The search for a specified effective hole mass among crystals of two elements

Which of 8 crystals of two elements has an effective hole mass of 0.79 mₑ, to within 0.05 mₑ? To answer this, the effective hole mass is calculated for one candidate at a time, with mTASK in VASP. The crystal structures had been relaxed beforehand with another method, r2SCAN+D3(BJ).

Earlier calculations give the band gap for every candidate, as set out in the following table.

```
candidate  structure  band gap (eV)
HgS             Pnma           2.38
Se2C            Pnma           3.08
SnF4            C2/c           4.86
CS2             Pnma           3.95
Te2C            Pnma           1.42
SnO           Pmn2_1           2.41
HgSe            Pnma           1.76
CO2             Pnma           9.92
```

Within crystals of two elements, earlier calculations suggest that a larger band gap usually comes with a larger effective hole mass. That tendency guides which candidate is tried next. Starting with SnF4, we obtain an effective hole mass of 2.00 mₑ. That is too high, so the next candidate is a crystal with a smaller band gap: HgSe, whose band gap is 1.76 eV. It gives 0.68 mₑ. From the last two results, a straight line suggests a band gap of about 2.02 eV. The remaining candidate closest to this is HgS (2.38 eV), giving 0.80 mₑ. This is the crystal that was sought, so the search stops after three runs.